At which strain along [001] under uniaxial stress does Si3Sn3N8 (Pm) reach a band gap of 1.995 eV, within 0.006 eV? This is determined by calculations with r2SCAN in VASP. No runs are provided outside the set -1.6, -0.8, 0, +0.8 and +1.6 %.

The first run, at 0 %, gives 1.941 eV. The value is below the target, and the direction of change is not yet known. A second run at +1.6 % gives 1.845 eV. A straight line through the last two runs reaches the target at about -0.90 %. The nearest available setting is -0.8 %, which gives 1.977 eV. The change was in the right direction but short of the target. At -1.6 %, the result is 2.007 eV. No setting reaches the target. -1.6 % and -0.8 % are neighbouring settings whose results bracket 1.995 eV, but neither lies within the tolerance. The closest is -1.6 %, with 2.007 eV. Linear interpolation between the two results reaches 1.995 eV at about -1.28 %.

Table of runs, in the order performed:

| strain (%) | band gap (eV) |
|---|---|
| 0 | 1.941 |
| 1.6 | 1.845 |
| -0.8 | 1.977 |
| -1.6 | 2.007 |